At which biaxial strain in the (001) plane does the band gap of W4Se5S3 (Pm) come to 0.862 eV, within 0.006 eV? Calculations with LDA in GPAW answer this. The geometries come from an earlier relaxation with r2SCAN+D3(BJ). Results are available for -1.6, -0.8, 0, +0.8 and +1.6 %, and nowhere in between.

At 0 %, the starting run gives 0.873 eV. At this point the value is too high. To find out which way to go, a run at -0.8 % is added, and it gives 0.895 eV. With the previous step going the wrong way, the search turns to the other side, at +0.8 %, where the result is 0.859 eV. This meets the target: at +0.8 % the value is 0.859 eV, close enough to 0.862 eV, after three runs in all. Between the runs, an interpolation places exactly 0.862 eV at about +0.629 %.

For reference, the runs described above appear in the following table in the sequence in which they were performed.

\begin{tabular}{lr}
\hline
strain (\%) & band gap (eV) \\
\hline
0 & 0.873 \\
-0.8 & 0.895 \\
0.8 & 0.859 \\
\hline
\end{tabular}